**Finding the pressure at which NaI (rock salt) reaches a wanted Debye temperature**

At which pressure does the Debye temperature of NaI (rock salt) reach 168 K, within 1 K? We answer this with PBEsol calculations in VASP 6.6.1. Runs can be performed at 0, 0.5, 1, 1.5 and 2 GPa, but not at any intermediate setting.

A first run at 0 GPa gives 163 K.

Our first choice was an extreme setting, and its result was too low. All remaining candidates therefore lie on one side, and 1 GPa comes next, with a result of 174 K.

By a linear estimate the target lies near 0.45 GPa. The nearest setting we can use is 0.5 GPa, which gives 169 K.

This matches the target of 168 K within the tolerance, so the search ends.